Which of 12 crystals of space group P4/mmm has a shear modulus of 77.60 GPa, within 5.00 GPa? We answer this by calculating the shear modulus of one candidate after another with PET-OMat-S+D3(BJ) in UPET. The mean nearest-neighbour distance of each candidate is known from earlier calculations and is listed below.

```
candidate,mean nearest-neighbour distance (Å)
BaCaZr2O6,2.237
YAlN2,2.274
ScAl2InN4,2.140
Al2GaInN4,2.042
K4SeS,3.216
ScInN2,2.285
SrCaH4,2.391
CsRbSn2I6,3.345
CsNaPb2Br6,3.215
K2CuCl4,2.544
CsRbCa2I6,3.299
YSc2AlN4,2.092
```

Among crystals of space group P4/mmm, a larger mean nearest-neighbour distance mostly goes with a lower shear modulus, according to earlier results. The search uses this trend.

We start with K4SeS, which gives 8.27 GPa. Being below the target, the result calls for a smaller mean nearest-neighbour distance. The next candidate, SrCaH4 at 2.391 Å, gives 32.64 GPa. To raise the result, we select Al2GaInN4, with a smaller mean nearest-neighbour distance of 2.042 Å. Its value is 139.04 GPa. Linear estimation from the last two results points to a mean nearest-neighbour distance of about 2.244 Å. We take BaCaZr2O6, whose mean nearest-neighbour distance of 2.237 Å is the closest available, and obtain 80.06 GPa. The search is thus complete after four runs, with this crystal as the result.